## A target density among crystals that contain tantalum

Among 14 crystals that contain tantalum, we look for one with a density of 15.650 g/cm³, to within 0.300 g/cm³. Candidates are calculated one after another with r2SCAN-L in VASP. The following table lists the mean atomic mass of the candidates, which is known beforehand.

```
candidate  structure  mean atomic mass (u)
Ta2WMoN4        P3m1                 87.21
TaAg2Pt2          Cm                157.37
TaPt4           I4/m                192.25
TaAlN         P4/nmm                 73.98
Ti3TaC4        Pm-3m                 46.57
TiTa2Mo3      P4/mmm                116.27
Ti2TaGe6        C222                 79.16
Ta2C       CdI2 type                124.64
TaGe       rock salt                126.79
HfTaGe        I4/mmm                144.02
TaCrN         P4/nmm                 82.32
Ta2NbMo3      P4/mmm                123.78
ZrTa2SiC4       P3m1                 66.16
Ta2WMo3       P4/mmm                138.93
```

Within crystals that contain tantalum, earlier results show that candidates with a higher mean atomic mass mostly have a higher density. The next candidate is chosen accordingly.

First candidate: TaGe, with 11.653 g/cm³. Too low. Next is a crystal with a higher mean atomic mass, namely TaAg2Pt2 (157.37 u), which gives 15.789 g/cm³. The result is within the tolerance, so this is the crystal that was looked for.